Finding a wanted Fermi velocity among crystals with the rock-salt structure

We search 9 crystals with the rock-salt structure for one with a Fermi velocity of 6.80 ×10⁵ m/s to within 0.20 ×10⁵ m/s, running MS2 calculations in GPAW 26.7.0 one candidate at a time. We took structures that had already been relaxed with PBE. We already have the mean atomic mass for all candidates, as listed below.

```
candidate  mean atomic mass (u)
VH                         26.0
HfN                        96.2
VN                         32.5
TaN                        97.5
TiN                        30.9
LaS                        85.5
BiS                       120.5
ZrN                        52.6
ScSe                       62.0
```

In earlier results for crystals with the rock-salt structure, mean atomic mass and Fermi velocity mostly rise together: a higher mean atomic mass tends to mean a higher Fermi velocity.

First up is VH. Its Fermi velocity is 2.67 ×10⁵ m/s.

Too low. We move to LaS, whose mean atomic mass is higher at 85.5 u, and get 7.30 ×10⁵ m/s.

With the result above the target, the next choice is ScSe, which has a lower mean atomic mass of 62.0 u. Its result is 6.81 ×10⁵ m/s.

With this result within the tolerance, we have found our crystal after three runs in total.